Candidates: 12 films with (110) faces that contain ruthenium. Wanted: a work function of 4.799 eV, tolerance 0.020 eV. The work function is computed candidate by candidate with PBEsol in GPAW.

For each candidate, the mean nearest-neighbour distance is already known from earlier calculations. The values are:

| candidate | crystal structure | film | mean nearest-neighbour distance (Å) |
|---|---|---|---|
| IrRu(110) | P4/mmm | 11.4 Å | 2.6079 |
| RuSi(110) | CsCl type | 16.5 Å | 2.4813 |
| ZrRu(110) | CsCl type | 9.1 Å | 2.7222 |
| NbAlRu2(110) | Heusler | 8.7 Å | 2.5760 |
| TiRu(110) | CsCl type | 6.5 Å | 2.5936 |
| AlRu2Mo(110) | Heusler | 8.6 Å | 2.5328 |
| AlRu(110) | CsCl type | 8.4 Å | 2.5677 |
| Al2NiRu(110) | P4/mmm | 4.2 Å | 2.4705 |
| TaVRu2(110) | P4/mmm | 8.3 Å | 2.5578 |
| Ti3Fe2Ru(110) | – | 12 Å, Ru at the surface | 2.5209 |
| CoRuSiGe(110) | P4mm | 4.4 Å | 2.3440 |
| AlGaNiRu(110) | P4mm | 6.3 Å | 2.4927 |

Known trend for films with (110) faces that contain ruthenium: as mean nearest-neighbour distance rises, work function mostly falls. The choice of candidates follows this.

1. The first candidate is ZrRu(110). Its work function comes out as 4.342 eV.
2. That is too low. Next comes a crystal with a smaller mean nearest-neighbour distance: TaVRu2(110), at 2.5578 Å. It gives 4.802 eV.

This is the crystal that was looked for. The search ends here.